Using r2SCAN+rVV10 in VASP 6.6.1, we calculate the mean nearest-neighbour distance of 12 crystals of two elements, one at a time, until we find one at 2.118 Å within 0.040 Å. The table below lists the mean atomic mass of each candidate, which is already known.

\begin{tabular}{lr}
\hline
candidate & mean atomic mass (u) \\
\hline
MgO (rock salt) & 20 \\
InAu3 (Cu3Au type) & 176 \\
MgAu (CsCl type) & 111 \\
CdCu2 (I4/mmm) & 80 \\
MoB2 (P6/mmm) & 39 \\
NbAg (Cmmm) & 100 \\
Tl2O (R-3m) & 142 \\
SnC (zinc blende) & 65 \\
BSe (P-3m1) & 45 \\
NiAs (NiAs type) & 67 \\
AlS (R-3m) & 30 \\
Na3Bi (P6\_3/mmc) & 69 \\
\hline
\end{tabular}

We can use what earlier results tell us about crystals of two elements. In these, the ones with a higher mean atomic mass mostly also have a larger mean nearest-neighbour distance, and this steers the search. The first candidate is Tl2O, and its mean nearest-neighbour distance comes out at 2.529 Å. The result is above the target. We therefore move to a lower mean atomic mass and try NbAg (100 u), which gives 2.712 Å. Here the rule of thumb did not hold, since NbAg moved the result away from the target. The mean atomic mass is only part of the picture, and the search continues. We are too high, which points to a crystal with a lower mean atomic mass. With 30 u, AlS fits, and it gives 2.310 Å. Too high. The next candidate should have a lower mean atomic mass, so we pick MgO, with 20 u, and get 2.093 Å. That makes this crystal the one we wanted, and the search is done.